The question was what biaxial strain in the (0001) plane brings the density of Zn3CdHgS5 (R3m) to 5.028 g/cm³, give or take 0.010 g/cm³. I searched for the answer with r2SCAN in VASP 6.6.1. Any run I do has to be at one of -1.6, -0.8, 0, +0.8 and +1.6 %, as no other settings are possible.

Starting at 0 %, I got a value of 5.077 g/cm³. The last result was too high, and since stretching a crystal usually lowers its density, +1.6 % was the sensible next setting. That run gave 4.975 g/cm³. Following a straight line through the last two results, I expected the target near +0.77 %. So I tried +0.8 %, the nearest setting, and got 5.024 g/cm³. That falls within the tolerance, so I did not need further runs. It took three runs in all.